Adjustment of biaxial strain in the (001) plane to reach a target Fermi velocity in Zn2CoAg (P4/mmm)

The aim is to determine at which biaxial strain in the (001) plane the Fermi velocity of Zn2CoAg (P4/mmm) reaches 4.51 ×10⁵ m/s, within 0.03 ×10⁵ m/s. This is addressed with calculations at the PBEsol level in Quantum ESPRESSO 7.5. The geometries were not optimized with the present method. They had been relaxed with PBE in advance. Calculations are available only at -1, -0.5, 0, +0.5 and +1 %.

The first run, at +0.5 %, gives 4.94 ×10⁵ m/s.
Since the result exceeds the target and the direction of the dependence is not yet known, a further run follows at −0.5 %. The result there is 4.64 ×10⁵ m/s.
A straight line through the last two runs reaches the target at about −0.93 %. The nearest available setting lies at −1 %, where the result is 4.51 ×10⁵ m/s.
The value is thus close enough to the target of 4.51 ×10⁵ m/s, and the search concludes.

The runs described above are listed below in the order in which they were carried out.

```
strain (%),mean Fermi velocity (×10⁵ m/s)
0.5,4.94
-0.5,4.64
-1,4.51
```